**Setting the density of GaAs (zinc blende): a search over share of As replaced by N**

Search over share of As replaced by N for GaAs (zinc blende). Goal: density 5.561 g/cm³ ± 0.040 g/cm³. Each run uses PET-OMat-S in UPET. Runs are available only at 0, 25, 50, 75 and 100 %.

At 75 % the result is 5.718 g/cm³. This is above the target. To find which way to go, a second run follows at 50 %. It gives 5.533 g/cm³. This meets the target. Result: 50 %, 5.533 g/cm³, after two runs.